The goal is a mean nearest-neighbour distance of 2.474 Å for TaNbP4 (Cm), give or take 0.001 Å. The question is what strain along [100] under uniaxial stress gets there. We use PBE calculations in GPAW to find out. Runs were possible at a fixed set of settings only. These were -0.75, 0, +0.75 and +1.5 %.

The first run is at 0 %. It gives 2.468 Å.

It is known that stretching a crystal usually moves its atoms apart. With the value too low, the search turns to +0.75 %. The result there is 2.474 Å. This is close enough to the target of 2.474 Å. The search stops after two runs.